My goal was to find, among 13 crystals that contain cadmium, one whose maximum zone-centre phonon frequency without LO shift comes to 327.23 cm⁻¹ within 10.00 cm⁻¹. I ran PET-OMAD-S calculations in UPET for one candidate at a time. The table below lists the mean nearest-neighbour distance of each candidate, which I took from earlier calculations.

| candidate | mean nearest-neighbour distance (Å) |
|---|---|
| Be2Cd2HgTe5 (R3m) | 2.6082 |
| CaCd2P2 (P-3m1) | 2.6679 |
| MgZnCd2Te4 (Pm) | 2.7184 |
| Zn6CdHgS8 (P3m1) | 2.3504 |
| Zn3Cd3TeS5 (P3m1) | 2.3966 |
| MgZnCdTe3 (P3m1) | 2.7111 |
| LiCd2Ge (F-43m) | 2.9160 |
| ZnCd6Te6Se (Cm) | 2.7131 |
| Cd5Se4S (I-4m2) | 2.6034 |
| Zn2CdHgSe4 (P3m1) | 2.5120 |
| Zn2CdO3 (I-4m2) | 2.0105 |
| Al2CdPd (Heusler) | 2.7567 |
| Cd2Hg2Te2SeS (Pmm2) | 2.6512 |

Among crystals that contain cadmium, a larger mean nearest-neighbour distance has mostly gone with a lower maximum zone-centre phonon frequency without LO shift in earlier results. I let that steer which candidate to try.

For Al2CdPd, my first calculation, I got 214.50 cm⁻¹. That was too low. I tried Zn3Cd3TeS5 next, with a mean nearest-neighbour distance of 2.3966 Å, which is smaller, and found 330.47 cm⁻¹. So this one fits, and I did not need to look further.